**Finding a crystal with a chosen band gap among crystals that contain hafnium**

There are 10 crystals that contain hafnium to choose from. The target is a band gap of 10.2 eV, with a tolerance of 0.2 eV. The candidates are calculated one after another with HSE06@PBE in GPAW 26.7.0. These calculations start from structures that had already been relaxed with PBEsol.

The mean atomic mass does not need to be calculated. The table lists it for every candidate.

```
candidate          mean atomic mass (u)
HfAl2PbO6 (R32)                      54
HfGe3O8 (Cmmm)                       44
HfSiO4 (P4/nbm)                      45
HfPbSO2 (Pmm2)                       90
Ba2HfPbO6 (Fm-3m)                    76
ZrHf3S8 (Pmm2)                       74
ZrHf4O10 (C2/m)                      64
Li2HfO3 (C2/c)                       40
Li2HfF6 (P-31m)                      34
HfSi2N4 (Cc)                         42
```

We use a trend to guide the search. For crystals that contain hafnium, earlier results link a higher mean atomic mass to a smaller band gap in most cases. The first crystal to be calculated is HfGe3O8. It gives 3.7 eV. The result falls short of the target. The next crystal needs a lower mean atomic mass. Li2HfO3 fits this with 40 u. Its result is 6.3 eV. Following a linear estimate, the target should lie at a mean atomic mass of about 34 u. No remaining crystal is closer to this than Li2HfF6, at 34 u. Its result is 10.2 eV. The target of 10.2 eV is met within the tolerance. The search over crystals took three runs.